### Identifying a crystal of specified shear modulus among crystals of three elements

This search examines 13 crystals of three elements for a shear modulus of 72 GPa, with a tolerance of 6 GPa. Each candidate is calculated individually with PET-MAD-S 1.6, using UPET. The mean nearest-neighbour distance of each candidate is known from earlier calculations and is listed below.

| candidate | structure | mean nearest-neighbour distance (Å) |
|---|---|---|
| AlBN2 | P-4m2 | 1.693 |
| PaInRu2 | Heusler | 2.862 |
| Ag6SnBi | Pmm2 | 2.949 |
| Si5Ge6Sn | Pm | 2.414 |
| Mg3GaC | Pm-3m | 2.366 |
| Si4SnC5 | I-4m2 | 1.927 |
| W5Si7Ge3 | Fmm2 | 2.600 |
| HgSnN2 | R3m | 2.102 |
| Zn4Te3Se | R3m | 2.572 |
| SrMg2Al | P4/mmm | 3.136 |
| HgSnBi2 | R3m | 2.895 |
| TaNbGa6 | C2/m | 2.672 |
| Hf3CN2 | Immm | 2.271 |

Since earlier results for crystals of three elements show a lower shear modulus mostly where the mean nearest-neighbour distance is larger, the candidates are chosen with this in view.

For PaInRu2, the first candidate, the shear modulus comes out as 49 GPa.

The value is below the target. A smaller mean nearest-neighbour distance is therefore sought, and TaNbGa6 (2.672 Å) is calculated next, giving 72 GPa.

This result matches the target within the tolerance, so the crystal is the one being looked for. The search required two runs.